We searched 11 crystals of space group R3m for a crystal whose band gap equals 1.87 eV to within 0.08 eV, calculating one candidate at a time with r2SCAN+D4 in VASP. Before the properties were calculated, each structure had been relaxed at the r2SCAN level. Known values of the mean atomic mass for all candidates were as follows.

```
candidate  mean atomic mass (u)
GaIn3P4                   67.26
SbAs                      98.34
Al2SbAs                   62.66
MgZnSe2                   61.91
GaInSb2                  107.02
In7Sb3As4                104.91
Al3Ga2P5                  37.53
Ga2SbAs                   84.03
GaCdAsSe                  84.01
InGaZnO4                  44.85
MgZnO2                    30.42
```

Earlier results for crystals of space group R3m showed that those with a higher mean atomic mass mostly had a smaller band gap. This guided the choice of candidates. The initial candidate, GaIn3P4, gave a band gap of 0.90 eV. The next candidate, Al3Ga2P5, was chosen for its lower mean atomic mass of 37.53 u, because the previous value was too low. It gave 1.87 eV. This crystal was therefore the one sought, and the search ended.